The task is to find the strain along [001] under uniaxial stress at which FeSn2 (I4/mcm) has a transverse strain of 0.209 %, to within 0.040 %. I use PBE in VASP 6.6.1 for the runs. The workflow only runs at a fixed set of settings, so I can choose among -2, -1, +1 and +2 % and no other values.

At -2 %, the first calculation yields 0.415 %.

The value so far is too high. Since a crystal that is stretched in one direction usually shrinks across it, I moved to +1 %, which gave -0.192 %.

The straight line through the last two results crosses the target at about -1.0 %. At the nearest setting, -1 %, I get 0.203 %.

The value is within the tolerance, which completes the search in three runs.